A shear modulus of 40 GPa, within 1 GPa, is the target. The 12 candidates are crystals that contain zinc, and each is calculated individually with SevenNet-l3i5+D3(BJ) in SevenNet.

The candidates are listed below together with their formation energy. Each value is taken from earlier calculations.

| candidate | structure | formation energy (eV/atom) |
|---|---|---|
| Zn4SiGeO8 | I-4 | -1.82 |
| ZnCdC2O6 | R32 | -1.42 |
| MgZn3Se4 | Cm | -0.79 |
| Mg2ZnHgSe4 | Cm | -0.79 |
| Mg7ZnTeSeS6 | Cm | -1.28 |
| ZnO | wurtzite | -1.45 |
| Mg4ZnCdTe6 | Cm | -0.66 |
| ZnSn2O3 | Cmm2 | -1.23 |
| ZnSn5O6 | Pm | -1.30 |
| ZnAl2SnO6 | P-3m1 | -2.17 |
| Zn3Bi2S2Cl8 | C2/m | -0.98 |
| Zn2GePbP4 | I-4 | -0.06 |

Earlier results for crystals that contain zinc show that those with a higher formation energy mostly have a lower shear modulus. This guides the choice of candidates.

The first calculation is for ZnCdC2O6. It yields a shear modulus of 38 GPa.

Being below the target, this calls for a candidate with a lower formation energy. ZnO, at -1.45 eV/atom, gives 37 GPa.

Contrary to expectation, ZnO lies further from the target. This shows that the formation energy alone does not decide the outcome. A result that is too low calls for a lower formation energy. The candidate Zn4SiGeO8 has -1.82 eV/atom. It yields 40 GPa.

With this result, the target of 40 GPa is met within the tolerance. The crystal sought has thus been found.